This search concerns Ba2LaTaO6 (C2/m): which pressure gives a mean nearest-neighbour distance of 2.158 Å, within 0.002 Å? Each run is an r2SCAN calculation in the unnamed plane-wave code. The settings available for the runs are 0, 2.5, 5 and 10 GPa, and no others.

First setting: 2.5 GPa. Result: 2.168 Å. So far the result is too high. We know that pressure usually brings the atoms closer together, so the next run uses 10 GPa. It gives 2.137 Å.

Following a straight line through the two latest results, the target should lie near 4.9 GPa. The run at 5 GPa, the nearest setting, gives 2.157 Å. The value lies within the tolerance of the target, so no further runs are needed.